Finding the share of La replaced by Lu that gives La2Zr2O7 (Fd-3m) a target Young's modulus

Using SevenNet-l3i5 in SevenNet 0.13.0, we looked for the share of La replaced by Lu at which the Young's modulus of La2Zr2O7 (Fd-3m) equals 204.4 GPa to within 0.1 GPa. Runs are only possible at the following settings: 0, 25, 50, 75 and 100 %.

Starting from 50 %, the result is 207.0 GPa. That is above the target. To see which way the value moves, we also ran at 0 % and obtained 204.1 GPa. The target now lies between the results at 0 % and 50 %, so the next run is at 25 %, between the two. It gives 204.4 GPa. The result is within the tolerance, which completes the search after three runs.